Suppose we need the uniaxial stress of WMo2 (Fmmm) to be −6.5 GPa, within 0.7 GPa. We find the strain along [001] under uniaxial stress that achieves this by calculating with PBEsol in VASP 6.6.1 at one setting after another. The calculations can only be run at the following settings: -2, -1, +1 and +2 %.

The first run, at −1 %, gives −3.3 GPa.

The result so far is too high. Since more stretching needs more tensile stress, the next setting should lie on the side that corrects this, so we ran −2 %, which gave −6.8 GPa. The value is within the tolerance, which completes the search after two runs.